This search sought the pressure giving SiGe6C5 (Cm) a volume per atom of 12.34 Å³, within 0.05 Å³. All runs used r2SCAN with the unnamed plane-wave code. Runs were possible only at 0, 4, 8 and 12 GPa.

The first run, at 0 GPa, gave 13.34 Å³.

It is known that pressure lowers the volume per atom. Because the current value was too high, 4 GPa was chosen next. It gave 12.95 Å³.

A straight line through the two latest runs gave about 10.3 GPa for the target, so the next run was at 12 GPa, the closest available. It gave 12.34 Å³.

As this lay within the tolerance, the search stopped here, having used three runs.